# Finding the share of Al replaced by Ga that gives BaAl2O4 (P6_322) a chosen refractive index

I tried to determine the share of Al replaced by Ga at which BaAl2O4 (P6_322) reaches a refractive index of 1.835, allowing a deviation of 0.005. All runs were done with PBEsol in the unnamed plane-wave code. I could only run the calculations at 25, 50, 75 and 100 %.

I began with a run at 100 %, which gave 1.871. The starting setting was already at the limit of the range, and the value was too high, so only one direction was left to search. The run with 50 % gave 1.802. A straight line through the last two runs reaches the target at about 74 %. The nearest setting I could use was 75 %, and it gave 1.836. Since this lies within the tolerance, I took it as the final result and stopped.